Which of the films that contain platinum has the wanted surface energy

Among 14 films that contain platinum, which one reaches a surface energy of 2.087 J/m², to within 0.050 J/m²? Candidates are calculated one by one with MEAM in LAMMPS 22 Jul 2025.

For each candidate, the table below lists the mean nearest-neighbour distance from earlier calculations.

```
candidate     crystal structure    film  mean nearest-neighbour distance (Å)
NiPt3(111)           Cu3Au type   6.7 Å                                2.672
Ni3Pt(001)                 C2/c   7.3 Å                                2.489
Cu2Pt(010)               P2_1/m   4.1 Å                                2.474
VPt3(111)            Cu3Au type   9.0 Å                                2.675
NiPt(11-20)                R-3m   6.7 Å                                2.529
Al2Pt(111)         antifluorite  10.2 Å                                2.544
CuPt(110)                  P4mm   7.7 Å                                2.568
TiPt(100)                  Pmma   9.3 Å                                2.765
FePt(110)                P4/mmm   7.6 Å                                2.592
Ni2Pt(001)                 Immm  15.5 Å                                2.526
Cu5Pt(10-10)              P-3m1   9.0 Å                                2.509
VPt2(010)                  Immm   9.6 Å                                2.679
Ni5Pt(100)                 C2/m   6.1 Å                                2.484
CoPt(001)                  C2/m  13.3 Å                                2.583
```

For films that contain platinum, those whose mean nearest-neighbour distance is larger have mostly had a surface energy that is higher as well, according to earlier results. That guides which candidate comes next.

The calculation for TiPt(100), the first candidate, gives 2.512 J/m².

Since the value is too high, a smaller mean nearest-neighbour distance is needed. VPt3(111) has 2.675 Å and gives 2.060 J/m².

With this, the crystal that meets the target of 2.087 J/m² is found, and the search ends.